This section looks for one among 14 crystals that contain zinc with a maximum zone-centre phonon frequency without LO shift of 423.2 cm⁻¹, within 50.0 cm⁻¹. Candidates are calculated one at a time with PET-MAD-S 1.6+D3(BJ) in UPET 0.3.1.

Below, the volume per atom of each candidate is given. All values stem from earlier calculations.

```
candidate   structure  volume per atom (Å³)
SrZnH2F2         Cmmm                 14.43
ZnAl2Se4        I-42m                 23.51
ZnSnSe2           R3m                 27.30
ZnCdSb3I           Cc                 30.74
ZnPbSe2           R3m                 28.80
MgZn6Se7          R3m                 22.80
MgZn4Se4S        Imm2                 22.34
ZnPbTe2         P-4m2                 36.51
Zn5TeSeS3        Imm2                 21.50
MgZn2CdTe4         Pm                 30.71
ZnHgS2            R3m                 22.29
ZnCdH2F2         Cmmm                 11.45
ZnO         rock salt                  9.57
ZnO          wurtzite                 11.68
```

The choice is guided by earlier results. For crystals that contain zinc, those with a larger volume per atom mostly show a lower maximum zone-centre phonon frequency without LO shift.

ZnPbTe2 is the first candidate. Its maximum zone-centre phonon frequency without LO shift is 161.8 cm⁻¹. Since this is too low, ZnCdSb3I is chosen next. Its volume per atom, 30.74 Å³, is smaller. It gives 198.6 cm⁻¹. This falls short of the target. The next crystal, ZnSnSe2, has a smaller volume per atom of 27.30 Å³. Its result is 252.9 cm⁻¹. On a straight line through the last two points, the target lies at a volume per atom of about 16.51 Å³. SrZnH2F2, with 14.43 Å³, is nearest among those left. Its result is 1336.3 cm⁻¹. A linear estimate from the last two results places the target near a volume per atom of 25.28 Å³. The closest remaining candidate is ZnAl2Se4 (23.51 Å³). It gives 416.4 cm⁻¹. This crystal fits. Five runs were made in all.